Target: mean nearest-neighbour distance of LiAu2Sb2 (I4/mmm) at 2.944 Å ± 0.001 Å. Variable: pressure. Method PBE, program GPAW 26.7.0. Runs are available only at 0, 0.5, 1 and 1.5 GPa.

Initial setting 0 GPa, result 2.953 Å.

The result is too high, and pressure usually brings the atoms closer together. That points to 0.5 GPa, which was run next and gives 2.944 Å. The result is close enough to 2.944 Å. Search ends.